# Adjusting the biaxial strain in the (110) plane to reach a set volume per atom in MgIn (P4/mmm)

To establish the biaxial strain in the (110) plane that gives MgIn (P4/mmm) a volume per atom of 23.089 Å³ (tolerance 0.060 Å³), a series of AM05 calculations was performed with SIESTA. Runs are available at -2, -1, 0, +1 and +2 % and at no other settings.

The search started at 0 %, where the value obtained was 22.734 Å³. The next setting, +2 %, was selected on physical grounds: the value so far was too low, and stretching a crystal usually gives it more volume. This run gave 23.387 Å³.

From a linear estimate through the last two runs, the target should be reached at roughly +1.1 %. At +1 %, the closest accessible setting, the value was 23.050 Å³. With this value inside the tolerance, the search was concluded.